Matching a set band gap within crystals of space group Amm2

The aim is to find, among 10 crystals of space group Amm2, one with a band gap of 4.17 eV, within 0.20 eV. Candidates are calculated one by one with LAK in VASP 6.6.1.

Earlier calculations give the formation energy of each candidate:

| candidate | formation energy (eV/atom) |
|---|---|
| KYZr2O6 | −3.486 |
| TiNbSi4 | −0.378 |
| Mo2Si3Ge | −0.271 |
| ScNbPb2O6 | −2.610 |
| TiTaSi4 | −0.295 |
| Y3Sc3FeP2 | −0.581 |
| Li8SiGeO8 | −2.394 |
| AlGa3Bi2P2 | −0.172 |
| KYTi2O6 | −3.350 |
| Li5PS4Cl2 | −1.473 |

The choice follows a trend seen in earlier results for crystals of space group Amm2: where the formation energy is higher, the band gap is mostly smaller. The search starts with Mo2Si3Ge, which gives 0.00 eV. This is too low, so the next candidate has a lower formation energy: ScNbPb2O6, with −2.610 eV/atom. It gives 3.16 eV. A straight line through the last two results puts the target at a formation energy of about −3.358 eV/atom. Of the remaining candidates, KYTi2O6 comes nearest, with −3.350 eV/atom. It gives 2.55 eV. With KYTi2O6, the result went the wrong way, so the formation energy is not all that counts. The search goes on from here. Since the value is below the target, a candidate with a lower formation energy follows: KYZr2O6, at −3.486 eV/atom. Result: 4.30 eV. This crystal meets the criterion, so no further candidates are checked.